## Which share of N replaced by C gives the target density of states near the Fermi level in Ti2N (I4_1/amd)

The question is what share of N replaced by C brings the density of states near the Fermi level of Ti2N (I4_1/amd) to 0.487 states/eV per atom, give or take 0.008 states/eV per atom. It is settled by PBE calculations in VASP 6.6.1. Geometries come from an earlier relaxation with PBEsol. The choice is restricted to 0, 25, 50, 75 and 100 %.

The search begins at 25 %, which gives 0.511 states/eV per atom.
The value is above the target. With only one run the direction is unclear, so 50 % is tried next, giving 0.586 states/eV per atom.
That moved away from the target, so the search turns back to 0 %. It gives 0.473 states/eV per atom.
No setting meets the tolerance. The target of 0.487 states/eV per atom lies between the results for 0 % and 25 %, which are neighbouring settings, but neither is close enough. The nearer is 0 %, at 0.473 states/eV per atom. A straight line between the two results reaches 0.487 states/eV per atom at about 9 %.